Finding the right biaxial strain in the (11-20) plane for a target volume per atom of MoSe2 (P6_3/mmc)

The question here: at what biaxial strain in the (11-20) plane does the volume per atom of MoSe2 (P6_3/mmc) reach 18.662 Å³, within 0.100 Å³? We answer it with LDA calculations in SIESTA. In this set of calculations, runs are possible at -3, -1.5, 0, +1.5 and +3 % and nowhere in between.

At 0 %, the first result is 19.653 Å³. We are too high at the moment. Recall that stretching a crystal usually gives it more volume. Following that, we try −1.5 % next, which gives 19.172 Å³. From a linear estimate, the target should lie near −3.1 %. The closest setting available is −3 %, giving 18.720 Å³. This is within the tolerance, and no further runs are needed.